## Setting the bulk modulus of MgF2 (rutile) by share of F replaced by H

This memo records a search for the share of F replaced by H at which MgF2 (rutile) has a bulk modulus of 101 GPa, within 2 GPa, using PBEsol in VASP 6.6.1. The set of permitted settings is 0, 37.5, 62.5, 75 and 100 %. Runs outside this set are not possible.

The first run, at 37.5 %, gives 78 GPa. The result is below the target. A second run at 75 % is needed to see which way to go, and it gives 60 GPa. The result moved away from the target, so the search reverses to 0 %, which gives 101 GPa. The result meets the target of 101 GPa within tolerance. The search ends after three runs.

The table below lists every run described above, in order of execution.

```
share replaced (%)  bulk modulus (GPa)
37.5                                78
75                                  60
0                                  101
```